Selection of a crystal from crystals that contain aluminium by its shear modulus

Among 13 crystals that contain aluminium, one with a shear modulus of 39.87 GPa is sought. The tolerance is 5.00 GPa. Calculations use PBE in VASP and cover one candidate per run.

Input data: the formation energy of each candidate, from earlier calculations.

| candidate | structure | formation energy (eV/atom) |
|---|---|---|
| K2NaAlAs2 | Ibam | -0.575 |
| Al2CuAg | P2/m | -0.052 |
| Sc3Al2GaN6 | C2/m | -1.294 |
| AlInS3 | P6_3/mmc | -0.715 |
| Al4GaAs4P | R3m | -0.481 |
| TiAl2 | I4/mmm | -0.253 |
| AlIn4As3P2 | R3m | -0.266 |
| ScAl2InN4 | I-4 | -1.035 |
| Sc3AlN4 | Pmmm | -1.654 |
| AlCoCu | half-Heusler | 0.214 |
| Al3SbP2 | P3m1 | -0.396 |
| Al3Sb2As | P-4m2 | -0.244 |
| Al3InSbAs3 | R3m | -0.323 |

For crystals that contain aluminium, earlier results link the formation energy to the shear modulus. A higher formation energy mostly means a lower shear modulus. Candidates are chosen accordingly.

Sc3Al2GaN6 is calculated first. It gives 128.08 GPa. Since the value is too high, TiAl2 follows. Its formation energy of -0.253 eV/atom is higher. The calculation gives 33.66 GPa. Linear estimate: formation energy of about -0.321 eV/atom. Nearest remaining candidate: Al3InSbAs3, at -0.323 eV/atom. Result: 32.40 GPa. The result for Al3InSbAs3 moved away from the target. This goes against the rule of thumb. The formation energy is not all that counts. Since the value is too low, Al3SbP2 follows. Its formation energy of -0.396 eV/atom is lower. The calculation gives 38.86 GPa. The tolerance is met. This crystal is the result of the search.